Calculations at the PET-OMAD-S level in UPET are used here to find at which strain along the line at right angles to a shortest lattice vector under uniaxial stress the film height of GeBi2Te4 (single layer) equals 11.041 Å, within 0.005 Å. The available settings are -1, -0.5, 0, +0.5 and +1 %, and runs at settings in between are not possible.

Starting at 0 %, the calculation gives 11.066 Å. That is too high, and one run does not show which way to go, so a second run follows at −1 %. It gives 11.111 Å. The linear estimate through the last two points is about +0.56 %. At +0.5 %, the nearest setting available, the result is 11.043 Å. The search is complete after three runs, since the value meets the tolerance.

The table below lists every run described above, in the order in which it was made.

| strain (%) | height (Å) |
|---|---|
| 0 | 11.066 |
| −1 | 11.111 |
| 0.5 | 11.043 |